Aim: find the pressure at which ZrTiSn2O6 (P4mm) has a lattice parameter c of 4.615 Å, within 0.020 Å. Method: PBE, run in Quantum ESPRESSO. Runs are possible only at 0, 2, 4 and 8 GPa.

Starting at 4 GPa, the value comes out at 4.364 Å. So far the result is too low. It is known that pressure usually shortens the lattice parameters. The search therefore moves to 2 GPa, which gives 4.453 Å. A straight line through the two latest points meets the target at roughly -1.6 GPa. Next is 0 GPa, the nearest available, giving 4.613 Å. This is close enough, and the search ends.